Finding a crystal with the wanted volume per atom among crystals of three elements

This page records a search among 11 crystals of three elements for a volume per atom of 12.675 Å³ (tolerance 0.900 Å³). Calculations were done one by one with vdW-DF-C09 in SIESTA 5.4.2.

This table gives the mean atomic mass of each candidate, known before the search.

<table>
<tr><th>candidate</th><th>mean atomic mass (u)</th></tr>
<tr><td>ZnSn5O6 (P4mm)</td><td>62.91</td></tr>
<tr><td>Sc2Zn2S5 (P-3m1)</td><td>42.33</td></tr>
<tr><td>AgGaS2 (I-42d)</td><td>60.43</td></tr>
<tr><td>BiSbTe3 (C2/m)</td><td>142.71</td></tr>
<tr><td>Zn2AsI (R3m)</td><td>83.15</td></tr>
<tr><td>ZnGeO2 (P3m1)</td><td>42.50</td></tr>
<tr><td>TiMoN2 (P-6m2)</td><td>42.96</td></tr>
<tr><td>Cd3Sn5Se8 (Fmm2)</td><td>97.66</td></tr>
<tr><td>VMoSe5 (I4mm)</td><td>77.39</td></tr>
<tr><td>MnHg2Ge2 (Fmmm)</td><td>120.28</td></tr>
<tr><td>ScGaO3 (R3c)</td><td>32.54</td></tr>
</table>

In earlier results for crystals of three elements, the volume per atom is mostly larger when the mean atomic mass is higher. This trend guides the choice. The search starts at BiSbTe3, whose volume per atom is 33.381 Å³. That is too high, so next is a crystal with a lower mean atomic mass: AgGaS2, with 60.43 u. It gives 21.549 Å³. Too high. I moved to ScGaO3, whose mean atomic mass is lower at 32.54 u, and got 10.746 Å³. Drawing a straight line through the last two results points to a mean atomic mass near 37.52 u. I ran Sc2Zn2S5, with 42.33 u, and got 18.362 Å³. After four runs, the search ends without a match. Going by the results so far and the rule I used to pick candidates, the crystal I am after should have a mean atomic mass between 32.54 u and 42.33 u, but none of the untried candidates falls in that range. The closest I got was ScGaO3, at 10.746 Å³.